A target density among crystals that contain sulfur

Among 11 crystals that contain sulfur, which reaches a density of 4.12 g/cm³ to within 0.10 g/cm³? Calculations with SIESTA 5.4.2 at the WC level, one crystal at a time, decide it. Known values of the mean atomic mass for the candidates:

```
candidate,structure,mean atomic mass (u)
GaGeBiS4,I-4m2,69
BaS3,P-42_1m,58
Li2AuAsS4,P-42m,52
BaZrS3,cubic perovskite,65
Li2Mg2CS,P4mm,18
Mg5Cd3S8,P-4,45
Na3SI,Pm-3m,46
Mg5Se4S,I-4m2,47
LuCuS2,P3m1,76
InAgS2,I-42d,72
Sc2Ge2Te3S2,Cm,76
```

Following earlier results for crystals that contain sulfur, in which a higher mean atomic mass mostly came with a higher density, the choice is made accordingly.

Starting with Li2Mg2CS, the density comes out as 1.83 g/cm³.

Since the value is too low, we pick Mg5Se4S with its higher mean atomic mass (47 u) and obtain 2.99 g/cm³.

Below the target, hence BaS3 next, whose mean atomic mass of 58 u is higher. Result: 4.05 g/cm³.

That matches 4.12 g/cm³ within tolerance, and this crystal is the one looked for, found after three runs.